For LiCuS (P6_3/mmc), we search for the biaxial strain in the (0001) plane that brings the density to 3.831 g/cm³, accepting any result within 0.006 g/cm³. All runs use PBE+D3 in CP2K. Runs are available at 0, +1, +2 and +3 % and at no other settings.

We begin at 0 % and obtain 3.950 g/cm³.

The value obtained so far is too high. Since stretching a crystal usually lowers its density, the next run uses +1 %, which gives 3.904 g/cm³.

A straight line through the last two runs reaches the target at about +2.6 %. The nearest available setting is +3 %, which gives 3.829 g/cm³.

That is within the tolerance, and the search stops here, after three runs in total.